The share of Si replaced by Sn at which Si (diamond) reaches a chosen transverse speed of sound

The task is to find the share of Si replaced by Sn at which Si (diamond) has a transverse speed of sound of 3.087 km/s, to within 0.200 km/s. The transverse speed of sound is calculated with PET-MAD-S 1.6 in UPET. Keep in mind that the crystal can be computed at 0, 37.5, 50, 75 and 100 % only.

Starting at 75 %, we obtain 2.120 km/s. The value lies below the target, but from one run we cannot tell which way to move. A run at 50 % gives 2.483 km/s. From a straight line through the two latest points, the target should be near 8 %. At 0 %, the nearest possible setting, we get 4.922 km/s. A straight line through the last two runs reaches the target at about 38 %. The nearest available setting is 37.5 %, which gives 2.992 km/s. The search is therefore complete after four runs, with the result within the tolerance.

To close, the runs are gathered in one table, kept in the order in which they were made.

| share replaced (%) | transverse speed of sound (km/s) |
|---|---|
| 75 | 2.120 |
| 50 | 2.483 |
| 0 | 4.922 |
| 37.5 | 2.992 |